## Finding the pressure that gives CoRh (R-3m) a chosen maximum atomic spin moment

We want to find the pressure at which CoRh (R-3m) has a maximum atomic spin moment of 1.719 μB, within 0.010 μB. To find it, we use calculations with PBEsol, carried out in SIESTA 5.4.2. Calculations are available only at the following settings: 0, 4, 8 and 12 GPa.

Our starting point is 0 GPa, which gives 1.772 μB. Since the first run already sat at one end of the range of settings and its value was too high, the remaining candidates all lie on one side of it. Of these, 4 GPa comes next, and it gives 1.719 μB. This lies close enough to the target, and we stop here.